**Finding the share of S replaced by Te that gives Pb2SeS (Cm) the wanted mean nearest-neighbour distance**

The question here is at which share of S replaced by Te the mean nearest-neighbour distance of Pb2SeS (Cm) reaches 3.01 Å, within 0.01 Å. Calculations with r2SCAN in VASP 6.6.1 are used to answer it. Runs are possible at 0, 33.3, 66.7 and 100 % and at no other setting.

Starting at 0 %, the calculation gives 2.87 Å. The starting setting sat at the edge of what is available, and the value it produced is too low. That leaves only settings on one side. Running 66.7 % next gives 2.94 Å. The value approached the target without reaching it, so the next run moves on to 100 %. It gives 3.01 Å. The value falls within the tolerance of the target, which completes the search in three runs.

All of the runs described above appear in the table below, listed in order of execution.

| share replaced (%) | mean nearest-neighbour distance (Å) |
|---|---|
| 0 | 2.87 |
| 66.7 | 2.94 |
| 100 | 3.01 |